At which thickness of a film with (010) faces does the mean nearest-neighbour distance of W2MoSi4Ge2 (Imm2) come to 2.4806 Å, within 0.0050 Å? This is answered with PET-OMAD-S in UPET. Runs are available only at 4.9, 9.8, 14.7 and 19.6 Å.

Starting at 14.7 Å, the value is 2.5842 Å. The value is too high. The direction is not yet known. A second run at 9.8 Å gives 2.5795 Å.

The last step went the right way, but not far enough. The next run is at 4.9 Å, further on. It gives 2.4785 Å. That is within the tolerance, so no further run is needed.